# Crystals that contain cobalt: looking for a chosen net spin moment per atom outside the frozen 4f shells

The aim is to find, among 10 crystals that contain cobalt, one whose net spin moment per atom outside the frozen 4f shells is 0.791 μB to within 0.030 μB. Each candidate is calculated in turn with PBE, using VASP.

Below is the volume per atom of each candidate, as found in earlier calculations.

```
candidate	volume per atom (Å³)
HoErAl5Co (R3m)	18.6
SmFeCo3B (P6/mmm)	12.8
ErCo9Si2 (I4_1/amd)	12.1
PrIn2Co6Cu3 (P6_3/mmc)	14.6
PrMnCo8Ge2 (I4_1/amd)	13.2
Sm2Co2Ge (Fdd2)	19.1
SmGa4Co (Cmcm)	17.6
HoCoNi8Pb2 (I4_1/amd)	14.5
Nd5Co2As (I4/mcm)	25.0
Ho5CoPb3 (P6_3/mcm)	26.7
```

Past results for crystals that contain cobalt point the way: a larger volume per atom has mostly come with a smaller net spin moment per atom outside the frozen 4f shells, and the choice follows from that. First up is Ho5CoPb3, with a net spin moment per atom outside the frozen 4f shells of 0.012 μB. Too low a value calls for a smaller volume per atom. The candidate SmGa4Co, with 17.6 Å³, is calculated next and gives 0.000 μB. With SmGa4Co, the result went the wrong way despite the rule of thumb. The volume per atom is not the whole story, but we continue. Since the result is too low, I moved to ErCo9Si2, whose volume per atom is smaller at 12.1 Å³. The result is 0.775 μB. This crystal meets the requirement, which finishes the search after three runs.